# Exercise: screening crystals of three elements for a chosen Debye temperature

Among 14 crystals of three elements, which one has a Debye temperature of 446 K, within 30 K? I find out with PBEsol calculations in Quantum ESPRESSO, one crystal at a time.

From earlier calculations I already know the volume per atom of every candidate:

| candidate | volume per atom (Å³) |
|---|---|
| TaNbN2 (P-6m2) | 10.43 |
| CsAu3Se2 (P-3m1) | 29.41 |
| Ca2BrN (R-3m) | 19.79 |
| VW2N3 (R32) | 9.53 |
| Mg3CuO4 (Pm-3m) | 9.26 |
| AgPN2 (I-42d) | 10.91 |
| AlCuRh2 (P4/mmm) | 12.81 |
| Hg2TeS (P-4m2) | 29.94 |
| HfTaC2 (P-3m1) | 12.19 |
| MgPbS2 (Pmmn) | 21.73 |
| GaAl3N4 (I-42m) | 10.69 |
| Rb4Cl3F (Pm-3m) | 32.60 |
| SrAg2Ge2 (I4/mmm) | 20.83 |
| KNaH2 (P4/mmm) | 18.11 |

Among crystals of three elements, earlier results show that a larger volume per atom mostly comes with a lower Debye temperature. So I use the volume per atom to decide which candidate to try.

1. Starting with TaNbN2, I find 680 K.
2. Too high. The next candidate should have a larger volume per atom, so I pick KNaH2 (18.11 Å³), which gives 387 K.
3. This is too low, so I take a crystal with a smaller volume per atom next: AlCuRh2, whose volume per atom is 12.81 Å³. It gives 433 K.

With this result I have found the crystal I was looking for.